# GaN (wurtzite): the pressure that gives the wanted band gap

For GaN (wurtzite), the pressure giving a band gap of 2.414 eV (within 0.020 eV) is determined by a series of r2SCAN runs in VASP. No settings other than 0, 3, 6, 9 and 12 GPa were considered in the runs.

A first run at 0 GPa gives 2.302 eV. A value that is too low was obtained in the first run, which used the extreme setting. Only one side is therefore left, and 6 GPa is run next, giving 2.506 eV. The target is estimated at about 3.3 GPa by a straight line through the last two points. A run at 3 GPa, the nearest available setting, gives 2.406 eV. With this, the tolerance is satisfied. In total, three runs were made.